**Matching a target density across crystals of space group P4/mmm**

Which of 12 crystals of space group P4/mmm reaches a density of 2.7 g/cm³, within 0.3 g/cm³? We answer this with LDA in VASP, calculating one candidate at a time.

The table below lists the mean atomic mass of each candidate, which is already known.

| candidate | mean atomic mass (u) |
|---|---|
| NaLiH2 | 8 |
| TiTaC2 | 63 |
| TiCl2O | 34 |
| Ca2ZrPbO6 | 47 |
| Fe3Co2Ni | 57 |
| Al2RhIr | 87 |
| FeNi | 57 |
| TiPbTeO2 | 83 |
| InHgS | 116 |
| Mn2CrAlN | 41 |
| Mg4Sb2Se | 60 |
| La2ScFeS6 | 57 |

For crystals of space group P4/mmm, earlier results link a higher mean atomic mass to a higher density in most cases, and the choice of the next candidate follows this trend. First, we calculate Mn2CrAlN and obtain 6.6 g/cm³. To bring the value down, the next candidate is NaLiH2, with a lower mean atomic mass of 8 u. It gives 1.3 g/cm³. That is too low, so the next candidate has a higher mean atomic mass: TiCl2O, at 34 u. It gives 2.7 g/cm³. The result falls within the tolerance of the target, so this crystal is the one sought, found after three runs.